Selecting among films that contain arsenic by electron affinity

This search covers 10 films that contain arsenic. The target electron affinity is 3.382 eV, with a tolerance of 0.050 eV. One candidate at a time is calculated with revPBE, using GPAW. The geometries come from an earlier relaxation with PBEsol, a separate method. We already have the band gap of each candidate from earlier calculations. The values are as follows.

| candidate | crystal structure | film | band gap (eV) |
|---|---|---|---|
| Al3As2P(010) | Cc | 6.0 Å | 0.24 |
| CdGeAs2(110) | – | 8 Å, As at the surface | 0.61 |
| Cd2As3I(001) | C2/c | 7.8 Å | 0.38 |
| GaIn2AsP2(010) | Imm2 | 8.2 Å | 1.09 |
| CaYAsS(110) | P4/mmm | 11.4 Å | 0.34 |
| MgCd2AsP(11-20) | P3m1 | 4.2 Å | 1.02 |
| InBAsP(11-20) | P3m1 | 7.4 Å | 0.82 |
| Al6SbAs5(10-10) | P31m | 18.3 Å | 1.33 |
| Ga2SbAs(11-20) | R3m | 4.2 Å | 1.36 |
| AlGa3As2P2(010) | Cm | 5.9 Å | 0.35 |

For films that contain arsenic, earlier results link band gap and electron affinity. When the band gap is larger, the electron affinity is mostly smaller. This guides the search.

CdGeAs2(110) is the first candidate. It gives an electron affinity of 4.248 eV.

The value is too high. We therefore choose a crystal with a larger band gap. That crystal is Al6SbAs5(10-10), with 1.33 eV. It gives 3.719 eV.

The result is too high. The search moves to a larger band gap. The next candidate is Ga2SbAs(11-20), at 1.36 eV. It yields 3.408 eV.

This value is close enough to 3.382 eV. The search is complete after three runs.